## The ionisation energy across films with (11-20) faces that contain tellurium and the choice of a candidate

The aim of this numerical experiment is to find, among 10 films with (11-20) faces that contain tellurium, one whose ionisation energy is 5.09 eV within 0.06 eV. The ionisation energy is calculated with PBE0@PBE in GPAW 26.7.0, one candidate at a time. All calculations start from crystal structures that had been relaxed beforehand with PBEsol.

For each candidate, the band gap is already known from previous calculations, as the table shows.

| candidate | crystal structure | film | band gap (eV) |
|---|---|---|---|
| Ge2SnTe2Se(11-20) | P3m1 | 6.3 Å | 1.32 |
| NaSbTe2(11-20) | R-3m | 10.9 Å | 1.56 |
| ZnCdTe2(11-20) | R3m | 4.4 Å | 3.62 |
| Li2Ga2TeS3(11-20) | – | 8 Å, Te at the surface | 3.39 |
| Zn3Hg2TeS4(11-20) | – | 8 Å, Te at the surface | 3.08 |
| GeTe(11-20) | – | 10 Å, Ge at the surface | 1.46 |
| Zn2TeS(11-20) | R3m | 8.1 Å | 3.52 |
| CaPbTe2(11-20) | R-3m | 6.8 Å | 1.61 |
| MgZnTe2(11-20) | R3m | 8.8 Å | 3.63 |
| Ge3TeSeS(11-20) | P3m1 | 5.9 Å | 1.59 |

In earlier results for films with (11-20) faces that contain tellurium, those with a larger band gap have mostly shown a higher ionisation energy too, and the selection of candidates relies on this.

For MgZnTe2(11-20), with which the search opens, the result is 6.40 eV. To bring the value down toward the target, a crystal with a smaller band gap is chosen next: Ge3TeSeS(11-20), at 1.59 eV, which gives 5.31 eV. Because the last result is too high, we move to Ge2SnTe2Se(11-20), whose band gap of 1.32 eV is smaller. The calculation yields 5.11 eV. The crystal therefore matches the target within the tolerance and is the one the search was looking for.